**Looking through crystals that contain bromine for the right band gap**

Here is how I searched 16 crystals that contain bromine for a band gap of 0.64 eV, to within 0.08 eV. Each candidate was calculated separately with rev-vdW-DF2 in VASP. Earlier calculations give the formation energy for each candidate, as follows:

```
candidate   structure  formation energy (eV/atom)
CdSnIBr3           Cm                     −0.9863
CrCoBr3Cl3         R3                     −0.9311
HgBr        rock salt                     −0.3383
PdBr2            C2/c                     −0.5069
FeCoPBr          Pmm2                     −0.1089
SrSnI2Br2         R3m                     −1.5530
SnPbBr4          P2/m                     −1.0726
Al2InTlBr8        P-1                     −1.1787
VNiBr2N2        P-6m2                     −0.1756
W4As4I3Br          Pm                      0.0818
AuBr3          P2_1/c                     −0.3586
Ga2AsBr           R3m                     −0.3282
WMoBr2N2        P-6m2                      0.0290
ZrHfBr5Cl          Cm                     −1.6686
PdBrCl             Cc                     −0.5366
Cu2Br2O          Pmmm                     −0.3598
```

I chose with one rule in mind: for crystals that contain bromine, earlier results show the formation energy and the band gap mostly move in opposite directions, so a higher formation energy points to a smaller band gap. I started with CdSnIBr3, whose band gap came out at 1.96 eV. The result exceeded the target, and a candidate with a higher formation energy was chosen, VNiBr2N2 at −0.1756 eV/atom. This gave 0.00 eV. A linear estimate from the two latest results gives a formation energy near −0.4403 eV/atom. I picked PdBr2, whose formation energy of −0.5069 eV/atom is closest, and found 0.47 eV. A straight line through the last two results puts the target at a formation energy of about −0.6267 eV/atom. Of the crystals left, PdBrCl comes nearest (−0.5366 eV/atom), and it gave 0.58 eV. That makes this the crystal I was after, matching 0.64 eV closely enough.